Goal: a minimum direct gap of 0.988 eV for Mg3Zn4O7 (R3m), within 0.006 eV, by tuning the biaxial strain in the (11-20) plane. Calculations: PBE in CP2K 2026.2. I can only run the calculations at -1, 0, +1 and +2 %.

I started at 0 % and got 1.101 eV. The value is above the target. To find out which way to move, I ran +1 %, which gives 1.047 eV. Drawing a straight line through the last two points puts the target near +2.1 %. At +2 %, the nearest available, the result is 0.988 eV. This is within tolerance, so the search ends after three runs.